Finding the biaxial strain in the (100) plane that gives Ag2CO3 (P2_1/m) a chosen maximum zone-centre phonon frequency without LO shift

The task: find the biaxial strain in the (100) plane at which Ag2CO3 (P2_1/m) has a maximum zone-centre phonon frequency without LO shift of 1474.3 cm⁻¹, within 1.0 cm⁻¹. We calculate with PET-OMAD-S+D3(BJ) in UPET. We treat the settings as a discrete list: 0, +1.5, +3 and +4.5 %. A run at any value outside this list is not possible.

Our first setting is 0 %. It gives 1491.3 cm⁻¹. Our first choice is the setting at one end of the range, and the result is too high. Only one side is left to search. We continue with +1.5 %, which gives 1481.6 cm⁻¹. A straight line through the last two runs reaches the target at about +2.6 %. The nearest available setting is +3 %, which gives 1474.7 cm⁻¹. That value lies close enough to the target, 1474.3 cm⁻¹, and we stop after three runs.